# Finding the share of W replaced by Cr at which TaWN2 (P-6m2) reaches a target density

For TaWN2 (P-6m2), we look for the share of W replaced by Cr that gives a density of 14.6 g/cm³ within 0.2 g/cm³. Each run is a calculation with PBEsol in VASP. Only the settings 0, 25, 50, 75 and 100 % can be used in the calculations.

A first calculation is made at 50 %. The result is 13.6 g/cm³.

This is too low. Since a single run does not show in which direction to proceed, a second run is made at 25 %. It gives 14.6 g/cm³. This agrees with the target of 14.6 g/cm³ within the tolerance, which concludes the search after two runs.